# The volume per atom of LiCl (rock salt) as a function of strain along [111] under uniaxial stress

At which strain along [111] under uniaxial stress does the volume per atom of LiCl (rock salt) reach 16.993 Å³, within 0.020 Å³? We answered this with calculations using PET-MAD-S 1.6 in UPET 0.3.1. The available runs are restricted to -2, -1, 0, +1 and +2 %, and intermediate settings were not computed.

The search began at 0 %, where the value is 16.773 Å³.

So far the result is too low. Because stretching a crystal usually gives it more volume, the search continued with +1 % and obtained 16.876 Å³.

A straight line through the last two runs reaches the target at about +2.1 %. The nearest available setting is +2 %, which gives 16.980 Å³.

With this the target of 16.993 Å³ is met within the tolerance, and the search is complete.